# Search for the shear strain between [11-20] and [1-100] that gives SiC (wurtzite) a target mean nearest-neighbour distance

At which shear strain between [11-20] and [1-100] does SiC (wurtzite) have a mean nearest-neighbour distance of 1.883 Å? A deviation of up to 0.001 Å is accepted. The search uses PBEsol calculations run in the unnamed plane-wave code. Only the settings 0, +2.25, +4.5 and +6.75 % are available for runs.

The first run is made at +2.25 %. It gives 1.876 Å.

The result lies below the target. The direction of change is not yet known. A second run follows at 0 %. It gives 1.883 Å. This lies within the tolerance. The search ends after two runs.